Finding the share of Ir replaced by Pt that gives Al4Ir3 (C2/m) a target formation energy

The target is a formation energy of -0.50 eV/atom for Al4Ir3 (C2/m), within 0.01 eV/atom. We calculate with PBE in VASP 6.6.1 to locate the share of Ir replaced by Pt that gives it. Runs are available at 0, 33.3, 66.7 and 100 % and at no other setting.

A first calculation at 100 % gives -0.76 eV/atom.

The opening run at the edge of the range returns a value below the target. That leaves settings on one side only, and 33.3 % comes next, with a result of -0.59 eV/atom.

The change points the right way but falls short. We go on to 0 % and obtain -0.50 eV/atom.

The result lies within the tolerance, which ends the search after three runs.